Search over share of Ta replaced by Nb for a target lattice parameter c in Ta3AlCo8 (C2/m)

The task is to find the share of Ta replaced by Nb at which the lattice parameter c of Ta3AlCo8 (C2/m) reaches 6.7981 Å, within 0.0005 Å, using PBE calculations in VASP. Only the settings 0, 33.3, 66.7 and 100 % were available for the runs.

A first run is made at 0 % and gives 6.7898 Å.

With the first setting already at the limit of the range and its result too low, every remaining candidate lies on one side. Next in line is 33.3 %, with a result of 6.7980 Å.

Here the target of 6.7981 Å is met within the tolerance, after two runs in total.